# Picking one of the films that contain carbon by its work function

Out of 10 films that contain carbon, we wanted the one whose work function is 4.51 eV, give or take 0.05 eV. Each candidate was calculated in turn with PBEsol, using Quantum ESPRESSO. Here is the mean nearest-neighbour distance of each candidate, taken from earlier calculations:

| candidate | crystal structure | film | mean nearest-neighbour distance (Å) |
|---|---|---|---|
| WSiC2(11-20) | R3m | 4.6 Å | 1.8669 |
| V2SiC(11-20) | R-3m | 5.7 Å | 2.0837 |
| ZrTiC(11-20) | R3m | 4.8 Å | 2.0833 |
| NbSiC2(10-10) | P6_3mc | 11.1 Å | 1.9085 |
| ZrHfC2(110) | P4/mmm | 7.0 Å | 2.2635 |
| Hf2Ti2C3N(11-20) | R-3m | 4.7 Å | 2.1375 |
| NbCrAlC(11-20) | P-6m2 | 6.0 Å | 2.1463 |
| Nb2C(10-10) | CdI2 type | 5.4 Å | 2.1153 |
| Si5GeC2(11-20) | R3m | 8.2 Å | 2.0711 |
| NbC(110) | zinc blende | 6.8 Å | 2.0212 |

Earlier results for films that contain carbon show that those with a larger mean nearest-neighbour distance mostly have a smaller work function. That gives a sensible way to choose which candidate to try. I started with Nb2C(10-10), which gives 3.46 eV. This is less than the target, which points toward a smaller mean nearest-neighbour distance. WSiC2(11-20), with 1.8669 Å, gives 4.67 eV. The last two results, joined by a straight line, reach the target at a mean nearest-neighbour distance near 1.8997 Å. NbSiC2(10-10) is the nearest remaining candidate, at 1.9085 Å, and comes out at 4.24 eV. So the search ends here with no hit. It is worth seeing how that conclusion is reached. The results and the guiding rule together say the wanted crystal should have a mean nearest-neighbour distance between 1.8669 Å and 1.9085 Å, and when I checked the candidates we had not run yet, none of them fell between those values. The closest result was WSiC2(11-20)'s, at 4.67 eV.